## Candidate crystals of space group I-42d for a prescribed maximum zone-centre phonon frequency without LO shift

Among 12 crystals of space group I-42d, the aim is to find one with a maximum zone-centre phonon frequency without LO shift of 382 cm⁻¹, within 9 cm⁻¹. The maximum zone-centre phonon frequency without LO shift is calculated with PET-OMAD-S in UPET, one candidate at a time. Previous calculations have determined the bulk modulus of all candidates. The table gives these results.

| candidate | bulk modulus (GPa) |
|---|---|
| LiAlS2 | 46 |
| MgGeP2 | 67 |
| Mg2TeSe | 38 |
| GaCuSe2 | 67 |
| TlCuSe2 | 55 |
| ZnSnSb2 | 44 |
| GaAlAs2 | 65 |
| ZnSnAs2 | 58 |
| GaAlP2 | 81 |
| Al2AsP | 76 |
| Ga2SbP | 63 |
| ZnGeP2 | 80 |

In crystals of space group I-42d, the maximum zone-centre phonon frequency without LO shift has mostly increased with the bulk modulus in earlier results. The search relies on this tendency when choosing candidates.

For the first candidate, Al2AsP, the maximum zone-centre phonon frequency without LO shift is 419 cm⁻¹. Too high a value calls for a lower bulk modulus. The candidate MgGeP2, with 67 GPa, is calculated next and gives 374 cm⁻¹. This crystal is therefore the one sought, and the search ends.